Crystals that contain silicon screened for a target density

Which of 10 crystals that contain silicon has a density of 6.75 g/cm³, within 0.20 g/cm³? To answer this, the density was calculated for one candidate at a time with LDA in GPAW 26.7.0. Already available for all candidates is the mean atomic mass, as listed here.

```
candidate	structure	mean atomic mass (u)
Si2Sn	P-3m1	58.3
Pt2Si	I4/mmm	139.4
SiGe2	I4_1/amd	57.8
GaSi	I-4m2	48.9
Hf2SiSnO8	I-4m2	52.6
TaSi	zinc blende	104.5
SiGe	I-4m2	50.4
Ti3Nb3SiGe2	P-62m	66.2
LaNiPtSi2	I4mm	89.8
ZrSi5N8	I-4	24.6
```

Earlier results for crystals that contain silicon show that those with a higher mean atomic mass mostly have a higher density. This trend guided the choice of candidates. For Si2Sn, the first candidate, the result is 4.13 g/cm³. Since the value falls short, a candidate with a higher mean atomic mass comes next. That is LaNiPtSi2 (89.8 u), which gives 8.92 g/cm³. A linear estimate from the last two results places the target near a mean atomic mass of 75.5 u, so Ti3Nb3SiGe2, at 66.2 u the closest among those left, is calculated next. It yields 7.09 g/cm³. No crystal meeting the criterion was found. Taken together, the computed results and the search rule place the required mean atomic mass between 58.3 u and 66.2 u, and none of the candidates not yet computed lies in this window. The nearest value obtained was 7.09 g/cm³, for Ti3Nb3SiGe2.